The search covers 10 crystals of space group P3m1 that contain nitrogen. Bulk modulus is calculated successively with PET-OMAD-S+D3(BJ) in UPET 0.3.1 until a value within 5.00 GPa of 150.74 GPa is found.

The volume per atom of each candidate is known from earlier calculations:

```
candidate   volume per atom (Å³)
YScGaN3                    11.30
Zn2NCl                     15.70
Mg4SiSn3N8                 12.85
Zn2IN                      18.48
Sc2AlGaN4                  12.24
AlGaInN3                   12.17
ZnSiN2                     10.26
AlGaIn4N6                  13.70
AlGaPN                     14.64
GaInAsN                    18.41
```

Trend used for selection, valid for crystals of space group P3m1 that contain nitrogen: a larger volume per atom usually goes with a lower bulk modulus, according to earlier results.

Candidate 1: Zn2NCl, result 57.99 GPa. The value is too low. ZnSiN2, whose volume per atom is smaller at 10.26 Å³, is calculated next and gives 191.17 GPa. Fitting a straight line to the last two points gives a volume per atom of about 11.91 Å³. AlGaInN3, at 12.17 Å³, is the nearest match left. It yields 170.48 GPa. Linear estimate from the last two results: volume per atom ≈ 13.99 Å³. Nearest remaining candidate: AlGaIn4N6 (13.70 Å³), result 152.07 GPa. This crystal fits the search, which ends after four runs.